Which of 12 crystals that contain silicon has a volume per atom of 7.304 Å³, to within 0.300 Å³? To answer this, the volume per atom is calculated for individual candidates in turn, using r2SCAN in VASP 6.6.1. For all candidates, the mean atomic mass is available in advance, as given in the following table.

```
candidate      structure  mean atomic mass (u)
SiC             P4_2/mnm                    20
SiN2                Pa-3                    19
LaLuSi2O7             C2                    44
NiPdPt2Si4            Pm                    83
Si2Sn3Pb3           P3m1                   129
HfNbSi2             R-3m                    82
CoNi4Pt2RuSi8         Cm                    63
PtSi              P4/nmm                   112
Hf3SiGe2N8            Pm                    59
SiGe2SnO8           Cmmm                    35
Nb2SiC              R-3m                    56
HfCoNiSi2           C2/m                    70
```

Within crystals that contain silicon, earlier results show a larger volume per atom for most of those with a higher mean atomic mass. This serves as a guide in choosing among the candidates.

Starting with HfCoNiSi2, the calculation yields a volume per atom of 13.170 Å³. The result lies above the target, so LaLuSi2O7 is taken next because of its lower mean atomic mass of 44 u. It gives 13.465 Å³. The value for LaLuSi2O7 departs from the target in the direction opposite to that expected. Factors other than the mean atomic mass are therefore involved. The search is continued. Since the result exceeds the target, the next candidate should have a lower mean atomic mass. This is SiC (20 u), which gives 10.747 Å³. To lower the result, the next crystal has a lower mean atomic mass: SiN2, at 19 u. Its calculation gives 7.298 Å³. This is the crystal that was sought, and the search ends.